### Screening of crystals of two elements for a chosen effective hole mass

Among 11 crystals of two elements, one with an effective hole mass of 0.768 mₑ, within 0.070 mₑ, was sought by calculating candidates in sequence with VASP 6.6.1 and HSE06.

Earlier calculations provide the following values of the band gap for the candidates.

\begin{tabular}{lrr}
\hline
candidate & structure & band gap (eV) \\
\hline
PbSe & rock salt & 0.81 \\
Nb2O5 & C2/m & 3.80 \\
SnS2 & Fd-3m & 2.17 \\
SiO2 & I-42d & 7.59 \\
GeTe & R3m & 0.75 \\
Ag3P & ReO3 type & 2.00 \\
Cu3P & ReO3 type & 1.45 \\
SiS2 & I-42d & 4.30 \\
Mg2C3 & Pnnm & 2.45 \\
In2S3 & R-3c & 1.48 \\
SnO2 & Pa-3 & 2.65 \\
\hline
\end{tabular}

In earlier results for crystals of two elements, those with a larger band gap mostly had a larger effective hole mass. I relied on this when choosing the next candidate.

1. A first calculation for Ag3P gave 0.658 mₑ.
2. As the result was below the target, the next candidate needed a larger band gap. Mg2C3, with 2.45 eV, gave 1.171 mₑ.
3. A straight line through the last two results put the target at a band gap of about 2.10 eV. Of the remaining candidates, SnS2 came nearest (2.17 eV) and gave 0.833 mₑ.

Its value matches the target of 0.768 mₑ within the tolerance, so this is the crystal I was looking for.